Among 12 crystals that contain arsenic, one with a band gap of 0.78 eV ± 0.05 eV is to be found. MS2 calculations in GPAW 26.7.0 are made for one candidate at a time. The calculations were done on structures that had previously been relaxed with PBE.

The candidates are listed with their known mean atomic mass.

```
candidate  structure  mean atomic mass (u)
Ga4As3P           Cm                  66.8
CaGa2As2        R-3m                  65.9
B3SbAsP         P3m1                  43.3
HgSnAsN         P3m1                 102.1
AsTe       rock salt                 101.3
GaIn2As3      P6_3mc                  87.4
B4Sb2AsP          Pm                  49.1
K6AsP          P-6m2                  42.6
Al2BAs2P        Imm2                  40.9
GaAlAs2         P3m1                  61.6
HgGeAsN         P3m1                  90.5
Al2AsP           R3m                  40.0
```

Previous calculations on crystals that contain arsenic mostly show a smaller band gap for those with a higher mean atomic mass. The search was guided accordingly.

1. For Al2BAs2P, the first candidate, a band gap of 1.02 eV is calculated.
2. Too high a value is found, so the search moves to a higher mean atomic mass. For B3SbAsP, with 43.3 u, 0.75 eV is obtained.

This crystal matches the target of 0.78 eV within the tolerance and is taken as the result of the search.